## Search over thickness of a film with (010) faces for a target minimum direct gap of PbO2 (Pbcn)

At which thickness of a film with (010) faces does the minimum direct gap of PbO2 (Pbcn) reach 0.31 eV, within 0.01 eV? GAM calculations in VASP answer this. The crystal structures were relaxed beforehand with r2SCAN. Calculations are available only at 5.9, 8.9, 11.9 and 14.8 Å.

First run: 8.9 Å, giving 0.39 eV. The value lies above the target, and a probe at 5.9 Å follows to find the direction. It returns 0.53 eV. Wrong direction: the next run is at 11.9 Å, on the other side, giving 0.32 eV. This satisfies the tolerance. No more settings are tried.